Zn2TeS (P-4m2): biaxial strain in the (001) plane required for a given mean nearest-neighbour distance

Calculations with PBEsol in VASP 6.6.1 are used to find the biaxial strain in the (001) plane at which the mean nearest-neighbour distance of Zn2TeS (P-4m2) equals 2.447 Å to within 0.002 Å. Calculations are restricted to the settings 0, +1.2, +2.4 and +3.6 %.

Run 1 at 0 %: 2.428 Å. The result so far is too low, and stretching a crystal usually moves its atoms apart. On that basis the search continues with +1.2 %, which returns 2.438 Å. Fitting a straight line to the last two results puts the target near +2.3 %. A run at +2.4 %, the nearest available setting, yields 2.448 Å. The search ends here, since the result is close enough to the target. Total: three runs.